## Finding a crystal with a chosen density among crystals of three elements

This search looks among 11 crystals of three elements for one whose density is 4.314 g/cm³ within 0.200 g/cm³, calculating candidates one by one with PBEsol in VASP. For each candidate, the mean atomic mass is already available, as shown in the following table.

| candidate | structure | mean atomic mass (u) |
|---|---|---|
| Ga2AsP | Pmn2_1 | 61.3 |
| MgInAg2 | Heusler | 88.7 |
| Al4InN5 | R3m | 29.3 |
| Cd5Te4S | Imm2 | 110.5 |
| Hf5GeN8 | Pm | 76.9 |
| MgTiN2 | P6_3/mmc | 25.0 |
| MnPdSb | I-4m2 | 94.4 |
| Hf3SiO8 | C2/m | 57.6 |
| Ta4Ag2O11 | R-3c | 65.6 |
| Co2NiRu3 | P-3m1 | 80.0 |
| LaMn4Al8 | I4/mmm | 44.2 |

The choice of candidates was guided by earlier results for crystals of three elements, in which a higher mean atomic mass mostly came with a higher density. The first calculation, for MgInAg2, yields 8.061 g/cm³. To bring the result down, we choose a crystal with a lower mean atomic mass, LaMn4Al8 at 44.2 u, which gives 4.756 g/cm³. The straight line through the last two points reaches the target at a mean atomic mass near 38.2 u, and Al4InN5, whose mean atomic mass of 29.3 u is closest among those left, yields 4.258 g/cm³. The search thus ends with this crystal as the one that was sought.